# Locating a target volume per atom for LiInTl2Cl6 (P-3m1) by varying the pressure

At what pressure does the volume per atom of LiInTl2Cl6 (P-3m1) come to 25.10 Å³, within a tolerance of 0.30 Å³? This is settled by calculations at the PBE level in VASP 6.6.1. Calculations are, however, available only at 0, 2, 4 and 6 GPa, so the answer must be drawn from these settings alone.

We begin at 0 GPa, which gives 28.82 Å³. 2 GPa is the setting taken next. The reasoning is straightforward: the value is at present too high, and pressure lowers the volume per atom. At 2 GPa the calculation gives 25.19 Å³. As this is within the tolerance of the target, the search is complete, having required two runs in all.